At which thickness of a film with (111) faces does the band gap of Mg2C (antifluorite) come to 1.509 eV, within 0.010 eV? This was answered with HSE06 calculations in the unnamed code. Runs were possible only at 9.4, 12.5, 15.7 and 18.8 Å.

Run 1 was made at 9.4 Å and gave 1.239 eV. An initial value below the target, obtained at the limit of the range, left settings on only one side to try. Next was 15.7 Å: 1.454 eV.

The result moved toward the target but fell short. A run further on, at 18.8 Å, gave 1.506 eV. That met the target of 1.509 eV within the tolerance, which closed the search.